There are 11 crystals that contain sulfur to choose from, and the one wanted has a density of 5.639 g/cm³, to within 0.100 g/cm³. Its density is found by calculations with r2SCAN in VASP, done for one candidate after another. The table below lists the known mean atomic mass for each of the candidates.

| candidate | structure | mean atomic mass (u) |
|---|---|---|
| Ag2GePbS4 | Ama2 | 77.98 |
| Na3TaS4 | I-43m | 47.27 |
| SiS2 | Pa-3 | 30.74 |
| Ni4P3S5 | R3 | 40.67 |
| Rb2Ni3S4 | Fmmm | 52.81 |
| InAgS2 | P3m1 | 71.70 |
| SnPbSeS | Amm2 | 109.24 |
| HgS | wurtzite | 116.33 |
| Sn2SeS | Pmm2 | 87.11 |
| TiVW2S8 | Cmm2 | 60.25 |
| ZnSnS2 | Pmmm | 62.05 |

Earlier results for crystals that contain sulfur show that those with a higher mean atomic mass mostly also have a higher density. This was used to guide the choice of candidates.

1. The search starts with Rb2Ni3S4, which gives 3.929 g/cm³.
2. The value is too low. The next choice is therefore Ag2GePbS4, which has a higher mean atomic mass of 77.98 u, and its result is 5.686 g/cm³.

The result is within the tolerance, which means this crystal is the answer, found after two runs.